**Searching films that contain arsenic for a chosen electron affinity**

We look for a crystal among 12 films that contain arsenic whose electron affinity is 4.1 eV, within 0.1 eV. The electron affinity is calculated with PBEsol, using SIESTA 5.4.2, for one candidate after the other. From earlier calculations, the candidates have the following values of band gap.

| candidate | crystal structure | film | band gap (eV) |
|---|---|---|---|
| BaZn2As2(101) | I4/mmm | 11.7 Å | 0.4 |
| In5As3N2(11-20) | R3m | 5.9 Å | 0.3 |
| K2Be2AsP(11-20) | P-6m2 | 7.6 Å | 1.4 |
| Ga3InSbAs3(010) | Cm | 8.3 Å | 1.0 |
| Al2BiAs(11-20) | R3m | 8.5 Å | 0.6 |
| Ga3Sb2As(110) | Cmc2_1 | 8.3 Å | 1.2 |
| GaAlAs2(11-20) | R3m | 4.0 Å | 1.7 |
| AlIn4As5(100) | I-4m2 | 4.3 Å | 1.6 |
| Al3Ga2SbAs4(11-20) | R3m | 4.1 Å | 1.7 |
| InAs(110) | zinc blende | 12.9 Å | 0.7 |
| In3Sb2As(11-20) | P3m1 | 4.5 Å | 1.3 |
| ZnSiAsP(11-20) | – | 8 Å, As at the surface | 0.3 |

For films that contain arsenic, a larger band gap has mostly gone together with a smaller electron affinity in earlier results, and this helps us decide which candidate to try.

The search starts with In5As3N2(11-20), which gives 4.4 eV. Since the result is above the target, we look for a larger band gap. InAs(110), at 0.7 eV, gives 4.1 eV. That is close enough to 4.1 eV, and the search among the crystals is complete.